# Biaxial strain in the (001) plane and the volume per atom of TiO2 (C2/m)

This part of the data set records a search for the biaxial strain in the (001) plane that brings the volume per atom of TiO2 (C2/m) to 12.23 Å³, to within 0.04 Å³, using calculations with SevenNet-l3i5 in SevenNet. Because runs are possible only at -3, -1.5, 0, +1.5 and +3 %, any setting outside this list lies beyond what the data set can address.

At −1.5 %, the starting point, the calculation yields 12.03 Å³.

The value so far was too low, and since stretching a crystal usually gives it more volume, the search moved to +1.5 %, which gave 12.45 Å³.

A straight line through the last two runs reaches the target at about −0.1 %. The nearest available setting is 0 %, and the run there gives 12.23 Å³.

That result lies close enough to the target of 12.23 Å³, and no further runs were needed.

All of the runs discussed so far are collected in the following table, in the order in which they were made.

| strain (%) | volume per atom (Å³) |
|---|---|
| −1.5 | 12.03 |
| 1.5 | 12.45 |
| 0 | 12.23 |